### Biaxial strain in the (0001) plane as a control on the strain normal to the plane of VCr2AlO6 (R3)

The aim here is to find the biaxial strain in the (0001) plane at which VCr2AlO6 (R3) attains a strain normal to the plane of 1.5 %, to within 0.2 %. The strain normal to the plane is computed with PBE in the unnamed plane-wave code. No settings other than -2, -1, +1 and +2 % were considered in the runs.

The first run, at -1 %, gives 0.9 %.

The current value is too low, and the physics offers a clear guide here: a crystal that is stretched in a plane usually gets thinner across it. Following this, the search turns to -2 %, where the value is 1.8 %. Between the adjacent settings -2 % and -1 %, the results enclose the target of 1.5 %, but each lies outside the tolerance, so no setting qualifies. The closest result, 1.8 %, comes from -2 %. A linear estimate puts the crossing at about -1.7 %.